Locating a crystal with a given Young's modulus among crystals that contain aluminium

A Young's modulus of 90 GPa is wanted, within 10 GPa. The candidates are 15 crystals that contain aluminium. Each is calculated in turn, with LDA in CP2K.

Values of formation energy from earlier calculations are available for all candidates. They are shown here.

| candidate | structure | formation energy (eV/atom) |
|---|---|---|
| Al3SbAs2 | Imm2 | -0.380 |
| Al2HgTe4 | P-42m | -0.377 |
| AlCd | R-3m | 0.115 |
| Al4As3P | R3m | -0.528 |
| AlIn2Sb2P | I-4m2 | -0.148 |
| Al3BiO6 | R3 | -2.703 |
| Al2InBiAs2 | P3m1 | -0.184 |
| Al2InAsP2 | P3m1 | -0.428 |
| GaAlN2 | P-4m2 | -1.284 |
| Al2GaNi2 | P3m1 | -0.596 |
| Al7AsP6 | R3m | -0.614 |
| Al4As3P | Amm2 | -0.529 |
| Al4TeSe2S | R3m | -0.656 |
| ScAl3N4 | Pm-3m | -1.694 |
| Al2Ga2SbAs3 | Cmm2 | -0.325 |

For crystals that contain aluminium, earlier results indicate that a higher formation energy mostly goes with a lower Young's modulus. The candidates are chosen with this in mind. A first calculation is made for Al2InBiAs2. It gives 61 GPa. Too low a value is found. Next comes Al3SbAs2, whose formation energy is lower, at -0.380 eV/atom. The result is 97 GPa. The target of 90 GPa is met by this crystal. The search stops here.